# Searching crystals that contain iron for a target bulk modulus

Target: a bulk modulus of 161.93 GPa ± 0.60 GPa, among 10 crystals that contain iron. Each bulk modulus is calculated individually with MEAM in LAMMPS. The volume per atom of each candidate is known from earlier calculations:

| candidate | structure | volume per atom (Å³) |
|---|---|---|
| Cr2Fe2Ni | Fmm2 | 11.69 |
| Fe4Ni | R-3m | 11.65 |
| MnFe3Ni12 | P4/mmm | 11.24 |
| FeCoNi2 | P4mm | 11.23 |
| Fe4Ni | C2/m | 11.66 |
| FeCoNi6 | Fm-3m | 11.12 |
| MnFe2 | Fmmm | 11.89 |
| Mn3Fe9Co4 | Pmmm | 11.73 |
| FeNi2 | I4/mmm | 11.34 |
| Fe3CoNi2 | P4/mmm | 11.47 |

For crystals that contain iron, earlier results link a larger volume per atom to a lower bulk modulus in most cases. This trend guides which candidate is tried next.

First, FeCoNi6 is calculated, giving a bulk modulus of 188.67 GPa. Above the target, so the search turns to a larger volume per atom. MnFe2, at 11.89 Å³, yields 161.66 GPa. This crystal matches the target of 161.93 GPa, and the search ends after two runs.